## Which of the crystals of space group P2_1/m that contain sulfur has the density we want

Here we have 9 crystals of space group P2_1/m that contain sulfur, and we want the one whose density is 5.64 g/cm³, within 0.10 g/cm³. We'll compute density candidate by candidate with PET-MAD-S 1.6+D3(BJ) in UPET.

What we do know up front is the mean atomic mass of every candidate:

| candidate | mean atomic mass (u) |
|---|---|
| TiS3 | 36 |
| ZrS3 | 47 |
| WMoSe3S | 91 |
| Sb4Se3S3 | 82 |
| HfS2 | 81 |
| SnSeS | 77 |
| Mo2SeS3 | 61 |
| Mo2TeS3 | 69 |
| Sb2SeSI2 | 101 |

Looking at earlier results for crystals of space group P2_1/m that contain sulfur, we see that a higher mean atomic mass usually comes with a higher density. That tells us where to look.

First up is HfS2: 6.85 g/cm³.

Too high. Next is Mo2SeS3, whose mean atomic mass is lower at 61 u, and it gives 5.48 g/cm³.

The linear estimate from the last two results says mean atomic mass should be about 63 u. We take Mo2TeS3, with 69 u, the closest left, and get 5.76 g/cm³.

If you put the results so far next to the rule that guided the search, the window for mean atomic mass is 61 u to 69 u. That's where the crystal we're after should be. The trouble is that none of the remaining candidates lands there. Our nearest result is for Mo2TeS3: 5.76 g/cm³.